This section determines the biaxial strain in the (001) plane at which Ge2SnO6 (C2/c) has a volume per atom of 13.60 Å³, to within 0.01 Å³, using rigid-ion Morse calculations in LAMMPS. I could run the calculations only at the following settings: -0.5, 0, +0.5 and +1 %.

The first run, at +0.5 %, gave 13.78 Å³. It is known that stretching a crystal usually gives it more volume. Because the current value was too high, this pointed to -0.5 % as the next setting, and the run there gave 13.60 Å³. The result meets the target of 13.60 Å³ within the tolerance, which ended the search after two runs.